Using GPAW with GLLB-SC, we search for the biaxial strain in the (11-20) plane at which the minimum direct gap of ZnO (wurtzite) equals 2.091 eV within 0.007 eV. Structural relaxation was done beforehand, with PBE. Calculations can only be run at the following settings: -1, 0, +1 and +2 %.

We start at -1 %, which gives 2.243 eV. At the extreme setting the value is too high. With no setting further out to try, the search has to continue on the opposite side, and 0 % is the next candidate. Its result is 2.242 eV. We are getting closer but have not yet reached the target. A run further on, at +2 %, gives 2.095 eV. As this falls within the tolerance, we stop the search, having made three runs in total.